Reaching a target band gap for ZnGa2S4 (I-4) by adjusting the biaxial strain in the (001) plane

Which biaxial strain in the (001) plane gives ZnGa2S4 (I-4) a band gap of 2.907 eV? We accept any result within 0.020 eV. To find out, we run r2SCAN calculations in VASP 6.6.1. Only the following settings can be chosen for a run: -2, -1, 0, +1 and +2 %.

The first run is at 0 %. It gives 2.941 eV. The target is lower than this. With only one run, the direction is unknown. So we also calculate at -1 %, which yields 2.961 eV. A straight line through the two latest points crosses the target at roughly +1.7 %. So we go to +2 %, the nearest setting. This gives 2.776 eV. The target lies between the results at 0 % and +2 %. So we try +1 %, which lies between them. It gives 2.864 eV. We are left with two neighbouring settings, 0 % and +1 %. Their results enclose the target, 2.907 eV. Still, neither is close enough. The best we have is 0 %, which gives 2.941 eV. A linear estimate puts the target at about +0.4 %.